For Pb (fcc), the pressure is varied until the volume per atom equals 29.211 Å³ within 0.100 Å³. All runs use r2SCAN+rVV10 in VASP 6.6.1. The available settings are limited to 0, 1, 2 and 4 GPa.

A first run at 0 GPa gives 30.392 Å³. So far the result is too high. It is known that pressure lowers the volume per atom. The next setting was therefore 1 GPa, which gave 29.812 Å³.

The last two runs, joined by a straight line, point to about 2.0 GPa. At 2 GPa, the nearest available, 29.271 Å³ is obtained. This is close enough to the target. The search was completed in three runs.

The runs are collected in the following table, in the order in which they were carried out.

```
pressure (GPa)  volume per atom (Å³)
0                             30.392
1                             29.812
2                             29.271
```